In this example we want to find the strain along [0001] under uniaxial stress at which the mean nearest-neighbour distance of SrSi2Sn2 (P-3m1) comes to 2.850 Å, within 0.001 Å. We answer this with calculations using PBE in GPAW. Only 0, +0.75, +1.5 and +2.25 % are available as settings for the runs, and any answer must be chosen from among them.

At 0 %, the starting point of the search, the result is 2.828 Å.

Since the result so far is too low and since stretching a crystal usually moves its atoms apart, the sensible next step is +1.5 %. Running it gives 2.843 Å.

A straight line through the last two runs reaches the target at about +2.20 %. The nearest setting available is +2.25 %, and it gives 2.850 Å.

That result is close enough to the target, 2.850 Å, and the search ends after three runs.

The following table sums up each run discussed so far, starting with the earliest.

```
strain (%)  mean nearest-neighbour distance (Å)
0                                         2.828
1.5                                       2.843
2.25                                      2.850
```